## Locating a crystal with a given effective electron mass among crystals of three elements

An effective electron mass of 0.76 mₑ is wanted, within 0.02 mₑ. The candidates are 12 crystals of three elements. Each is calculated in turn, with PBE+D3(BJ) in GPAW 26.7.0. Before these calculations, the structures had been relaxed with PBE. For each candidate, band gap has already been calculated. The results are given in the table.

| candidate | band gap (eV) |
|---|---|
| Cu2ICl (Pmc2_1) | 0.5 |
| MgZn3Te4 (Cm) | 1.2 |
| SnSiO4 (Cc) | 2.8 |
| Mg4Te3Se (P3m1) | 2.0 |
| Li4CdP2 (R-3m) | 0.7 |
| Al2SbAs (Pmc2_1) | 0.9 |
| LuGa3O6 (Cm) | 2.2 |
| Lu2CdS4 (spinel) | 1.1 |
| Ga8SbP7 (Cm) | 0.5 |
| AlIn5P6 (P3m1) | 0.8 |
| Cd3HgS4 (P3m1) | 0.6 |
| LiGaC (P6_3/mmc) | 1.1 |

The choice is guided by earlier results for crystals of three elements. In these, a larger band gap mostly went with a larger effective electron mass.

The first candidate is Mg4Te3Se. Its effective electron mass comes out as 0.20 mₑ. Too low a value is found. Next comes SnSiO4, whose band gap is larger, at 2.8 eV. The result is 0.75 mₑ. The target of 0.76 mₑ is met by this crystal. The search stops here.